I search for the pressure at which the lattice parameter a of Zn3CdTe3Se (P3m1) comes to 4.196 Å, accepting a deviation of 0.006 Å. Each run is a PBEsol calculation in VASP. For the calculations, I am limited to 0, 1.5, 3 and 4.5 GPa.

At 0 GPa I obtain 4.276 Å. 3 GPa is the next setting I try, because the value is too high and pressure usually shortens the lattice parameters. It yields 4.194 Å. The result lies within the tolerance, and I end the search.